The objective was a density of 5.10 g/cm³ (tolerance 0.01 g/cm³) for Zr2WMoS8 (P3m1), adjusted through the strain along [1-100] under uniaxial stress. Runs were done in VASP with PBE+D3(BJ). The available runs covered -1.5, -0.75, 0, +0.75 and +1.5 %, and nothing in between or beyond.

A first calculation at 0 % returned 5.14 g/cm³.

Because stretching a crystal usually lowers its density, and because the value so far was too high, the search continued with +1.5 %. This run gave 5.10 g/cm³.

The result met the target of 5.10 g/cm³ within the tolerance, so no further runs were made.